### Finding a crystal with the required band gap among crystals of space group I-4

Problem: which of the 9 crystals of space group I-4 has a band gap of 2.21 eV, to within 0.10 eV? The band gap is calculated with PBEsol in VASP, one candidate at a time.

We begin with the mean nearest-neighbour distance of each candidate, known from earlier calculations.

| candidate | mean nearest-neighbour distance (Å) |
|---|---|
| SrCaNbGaO6 | 2.08 |
| GaTlCu2S4 | 2.31 |
| AlPS4 | 2.09 |
| ZnAgPS4 | 2.16 |
| SrCaHfTaO6 | 2.12 |
| Li2AlBS4 | 2.10 |
| ZnAu2SiSe4 | 2.40 |
| Si4PbC5 | 1.92 |
| Be2GeSnAs4 | 2.32 |

We are guided by earlier results for crystals of space group I-4: where the mean nearest-neighbour distance is larger, the band gap is mostly smaller. Starting with Li2AlBS4, the calculated band gap is 2.88 eV. Too high, so ZnAgPS4 is tried next, with its larger mean nearest-neighbour distance of 2.16 Å. Result: 2.30 eV. We have found the crystal matching 2.21 eV, after two runs.